Pressure and the change in volume per atom of Ba2CuI2Cl4 (I4/mmm)

At which pressure does the change in volume per atom of Ba2CuI2Cl4 (I4/mmm) come to -7.058 %, within 0.400 %? The question is addressed by calculations with PET-OMat-S, carried out in UPET. Calculations are available only at 1, 2, 3 and 4 GPa, so the question can be answered only for these settings.

For the first run, at 3 GPa, the value obtained is -9.357 %. This is below the target, and a single run does not show in which direction to move, so a second run is made at 4 GPa. It gives -11.569 %. According to a linear estimate from the last two runs, the target lies at about 2.0 GPa. A run at the nearest available setting, 2 GPa, gives -6.798 %. Since the target of -7.058 % is met within the tolerance, the search stops here.